Searching crystals that contain bismuth for a given minimum direct gap

Task: search 9 crystals that contain bismuth for a minimum direct gap of 1.0 eV within 0.1 eV, running r2SCAN in VASP 6.6.1 for one candidate at a time. A separate method, PBE, was used to relax the structures first. For each candidate, the mean atomic mass is given:

| candidate | structure | mean atomic mass (u) |
|---|---|---|
| KZr2BiO6 | Amm2 | 53 |
| TaBiSe4 | I4_1/a | 118 |
| GeBi2Te2Se2 | Pmm2 | 129 |
| KBiP2Se6 | P2_1 | 78 |
| CaMg2Bi2 | P-3m1 | 101 |
| Bi2AsPO8 | C2 | 54 |
| Cs3BiSbI9 | P3m1 | 134 |
| BiSbSe3 | Pnma | 114 |
| NaBiO2 | C2/m | 66 |

Earlier results for crystals that contain bismuth show that a higher mean atomic mass mostly goes with a smaller minimum direct gap. This guides the choice. Candidate 1 is NaBiO2, which gives 2.0 eV. The result is above the target, so we move to a higher mean atomic mass and take CaMg2Bi2, at 101 u. Result: 1.0 eV. Its value matches 1.0 eV within the tolerance, so this is the crystal looked for.